Finding a crystal with a given band gap among crystals that contain selenium

The question was which of 10 crystals that contain selenium came to a band gap of 2.091 eV, within 0.070 eV. Candidates were calculated one after the other with PBEsol0 in VASP 6.6.1. Before these runs, the structures had been relaxed using LDA.

The table gives the known mean atomic mass of every candidate.

| candidate | structure | mean atomic mass (u) |
|---|---|---|
| Zn5CdSe6 | P3m1 | 76.09 |
| Pb2SeS | R-3m | 131.36 |
| Pb2SeS | P-1 | 131.36 |
| Y2CdSe4 | spinel | 86.59 |
| ZnCu2SiSe4 | I-42m | 67.06 |
| CuBSe2 | I-42d | 58.07 |
| AlCu2BSe4 | I-4 | 60.10 |
| ZnHgSe2 | R3m | 105.98 |
| Sn4Te3Se | R-3m | 117.08 |
| Pb4Te3Se | R-3m | 161.32 |

Guide for the choice: in earlier results for crystals that contain selenium, those with a higher mean atomic mass mostly had a smaller band gap.

1. A first calculation on Pb2SeS (P-1) gave a band gap of 1.147 eV.
2. Since the value was too low, the next candidate needed a lower mean atomic mass. ZnHgSe2, at 105.98 u, was run and gave 1.411 eV.
3. To bring the value up toward the target, a lower mean atomic mass was tried: Zn5CdSe6, at 76.09 u, which gave 2.751 eV.
4. From a straight line through the last two points, the target lay at a mean atomic mass of about 90.81 u. Y2CdSe4, at 86.59 u, was the closest match left, and it gave 2.065 eV.

That matched the target of 2.091 eV within the tolerance, and the search among crystals stopped here.